## Selection by band gap within a set of crystals of space group P2_1/c

The aim was to find, among 10 crystals of space group P2_1/c, a crystal whose band gap equals 1.647 eV to within 0.200 eV. Each candidate was calculated in turn using HSE03 in VASP 6.6.1. All calculations were carried out on structures relaxed beforehand with PBEsol.

For each candidate the mean atomic mass is already available, and the values are listed below.

| candidate | mean atomic mass (u) |
|---|---|
| GeSnO4 | 43 |
| BaGa2As2 | 85 |
| IrRuSe4 | 102 |
| RuOsP4 | 69 |
| PdPtTe4 | 135 |
| PdPtSe4 | 103 |
| HfO2 | 70 |
| ZrHfO4 | 56 |
| AgP2 | 57 |
| AgSb2 | 117 |

Earlier data for crystals of space group P2_1/c suggest that the mean atomic mass and the band gap vary in opposite directions: where the mean atomic mass is higher, the band gap is mostly smaller. The choice of candidates followed this pattern.

IrRuSe4 was calculated first, with a band gap of 0.000 eV. Since the value was too low, HfO2 was calculated next, its mean atomic mass of 70 u being lower. The result was 5.291 eV. Linear estimation from the two most recent results points to a mean atomic mass of about 92 u. Among the remaining crystals, BaGa2As2, with 85 u, is closest and gave 1.629 eV. This crystal thus satisfies the target of 1.647 eV and concludes the search.